The question is which biaxial strain in the (001) plane brings the minimum direct gap of Rb2PdTe2 (Immm) to 1.476 eV, with a tolerance of 0.005 eV. It is answered with revTPSS calculations in VASP. Before the present calculations, each structure was relaxed with LDA. No runs can be made at settings other than -1.5, 0, +1.5 and +3 %.

Starting at +3 %, the result is 1.372 eV.

Starting from an extreme setting gave a value that is too low. That leaves settings on one side only, and the next run, with 0 %, gives 1.456 eV.

The last step went the right way but not far enough, so the next run is at −1.5 %. It gives 1.477 eV.

The value falls inside the tolerance, which ends the search.